Question: at which biaxial strain in the (001) plane does the mean nearest-neighbour distance of SiGeSn2O8 (Immm) reach 1.915 Å, within 0.003 Å? Calculations with PBE in VASP answer it. Runs are possible only at 0, +1, +2 and +3 %.

At 0 %, the first result is 1.881 Å. With the value too low, the search turns to +1 %, because stretching a crystal usually moves its atoms apart. The run gives 1.896 Å. A linear estimate places the target at about +2.3 %. Since +2 % is the nearest available setting, the next run uses it and gives 1.910 Å. The result moves closer but still misses the target. A run further on, at +3 %, gives 1.923 Å. No setting reaches 1.915 Å within the tolerance. +2 % and +3 % are neighbours, and their results bracket the target, but neither lies within the tolerance. The closest is +2 %, with 1.910 Å. A straight line between the two results reaches 1.915 Å at about +2.4 %.